Target maximum gap near the Fermi level for YScAl4N6 (Cm): search over share of N replaced by C

This search targets a maximum gap near the Fermi level of 1.2 eV, within 0.1 eV, for YScAl4N6 (Cm), varying the share of N replaced by C. All runs use PBE in CP2K. Runs can be performed at 0, 5.56, 8.33 and 16.67 %, and at no other setting.

At 8.33 %, the first run yields 1.5 eV. Too high so far. The direction cannot be inferred from a single run, so the next run is at 16.67 %, with a result of 1.2 eV. This meets the target within the tolerance. In total, two runs were needed.